# Screening crystals of two elements for a target band gap

This search covers 12 crystals of two elements. The aim is a band gap of 2.92 eV, with a tolerance of 0.30 eV, and the band gap is computed with HSE06 in the unnamed plane-wave code for one candidate at a time. We did not relax the structures with the same method. They had been relaxed with r2SCAN+rVV10 before these calculations.

Below is the mean atomic mass of each candidate, which is available before any of the new calculations.

| candidate | mean atomic mass (u) |
|---|---|
| CO2 (Pbcn) | 14.67 |
| PbO (P6_3mc) | 111.60 |
| BN (zinc blende) | 12.41 |
| NiSe2 (Pa-3) | 72.21 |
| BN (wurtzite) | 12.41 |
| Se2C (Pna2_1) | 56.65 |
| WTe2 (P6_3/mmc) | 146.35 |
| SnS2 (R-3m) | 60.94 |
| MnS2 (R-3m) | 39.69 |
| NiO2 (CdI2 type) | 30.23 |
| CO2 (R-3c) | 14.67 |
| CO2 (P4_2/mnm) | 14.67 |

We let earlier results guide the search. For crystals of two elements, those with a higher mean atomic mass have mostly shown a smaller band gap. We started with CO2 (Pbcn), which gives 8.47 eV. Since the value is too high, we picked NiSe2, which has a higher mean atomic mass of 72.21 u. The result is 0.00 eV. From a linear estimate through the last two points, the target corresponds to a mean atomic mass near 52.37 u. The closest candidate left is Se2C, at 56.65 u, which yields 2.96 eV. The result lies close enough to 2.92 eV, which makes this crystal the one we wanted. The search ended after three runs.